## A target maximum gap near the Fermi level among point defects in crystals that contain germanium

The aim of this search is to find which of 13 point defects in crystals that contain germanium has a maximum gap near the Fermi level of 2.202 eV, within 0.100 eV. The maximum gap near the Fermi level is calculated with LDA in GPAW 26.7.0 for one candidate at a time. Earlier calculations provide the distance to the site's neighbours of each candidate, and the table below summarises them.

```
candidate  crystal structure                                                               defect  mean distance to neighbours (Å)
MgZnGe2O6                 R3                                           Al-doped, cell of 40 atoms                            1.902
Si3Ge                   C2/m                                                                25% P                            2.349
Ge3N4                   P31c                                            O-doped, cell of 28 atoms                            1.910
MgGeN2                Pna2_1                                            C-doped, cell of 32 atoms                            2.024
Si3Ge3N8                  R3                                           Al-doped, cell of 28 atoms                            1.837
Ge5SnN8                 R-3m                                            O-doped, cell of 28 atoms                            2.077
SrLi2GeS4              I-42m  Ga-doped, +0.8% biaxial strain in the (001) plane, cell of 32 atoms                            2.265
GeC7                   P-43m                                            P-doped, cell of 64 atoms                            1.716
NaGe3P3               Pmc2_1                                           Li-doped, cell of 28 atoms                            2.854
Si2Ge                   P3m1                                           Al-doped, cell of 24 atoms                            2.416
SiGe                wurtzite                                           Al-doped, cell of 36 atoms                            2.429
Si9Ge                    R3m                                           Al-doped, cell of 40 atoms                            2.411
GeSe                       –                                    Al-doped, sheet, cell of 32 atoms                            2.444
```

The choice was guided by a trend seen in earlier results for point defects in crystals that contain germanium, namely that a larger distance to the site's neighbours mostly comes with a smaller maximum gap near the Fermi level.

1. Starting with Al-doped Si9Ge, the calculated maximum gap near the Fermi level is 0.303 eV.
2. This is too low, so a crystal with a smaller distance to the site's neighbours is tried next: Al-doped MgZnGe2O6, whose distance to the site's neighbours is 1.902 Å. It gives 3.252 eV.
3. The last two results define a straight line that reaches the target at a distance to the site's neighbours of about 2.083 Å. Of the candidates not yet calculated, O-doped Ge5SnN8 (2.077 Å) is closest, and its result is 0.847 eV.
4. A straight line through the last two results puts the target at a distance to the site's neighbours of about 1.978 Å. Of the remaining candidates, C-doped MgGeN2 comes nearest, with 2.024 Å, and it gives 2.169 eV.

The result agrees with the target of 2.202 eV within the tolerance, and the search among the crystals ends here.